At which pressure does the mean nearest-neighbour distance of CdS (zinc blende) come to 2.525 Å, within 0.004 Å? Calculations with PBEsol, run in Quantum ESPRESSO 7.5, are used to settle this. Runs are possible only at the following settings: 0, 2, 4 and 8 GPa.

At 2 GPa, the starting point, the result is 2.500 Å.

It is known that pressure usually brings the atoms closer together. With the value so far too low, the workflow continues on the side this indicates and calculates 0 GPa, which yields 2.526 Å.

This meets the target within the allowed tolerance, and the search ends with two runs in total.

An interpolation between the calculated points places the exact value of 2.525 Å at about 0.08 GPa.